Calculations with PBEsol in SIESTA 5.4.2 are used to find the strain along [110] under uniaxial stress at which the volume per atom of Ta2Cd2O7 (Fd-3m) comes to 12.761 Å³, to within 0.009 Å³. Calculations are available only at 0, +1, +2 and +3 %.

At 0 %, the starting point, the calculation gives 12.701 Å³. The value obtained so far is too low. Since stretching a crystal usually gives it more volume, the next setting is +1 %, which gives 12.758 Å³. The result meets the target of 12.761 Å³ within the tolerance, so the search stops after two runs.